Finding the biaxial strain in the (111) plane that gives WO3 (ReO3 type) a chosen in-plane stress

For WO3 (ReO3 type), the question is at which biaxial strain in the (111) plane the in-plane stress reaches −2.1 GPa, within 0.5 GPa. Calculations with PBEsol in VASP answer it one run at a time. The calculations can only be carried out at a fixed set of settings, namely -1.6, -0.8, +0.8 and +1.6 %.

The search opens at +1.6 %, with a result of 4.7 GPa.

The value so far is too high. Since more stretching needs more tensile stress, the next setting to try is +0.8 %, on the side this points to. It gives 2.4 GPa.

Following a straight line through the latest two runs leads to roughly −0.77 %. At −0.8 %, the closest setting, the value is −2.4 GPa.

That result lies within the tolerance, and the search ends here, after three runs.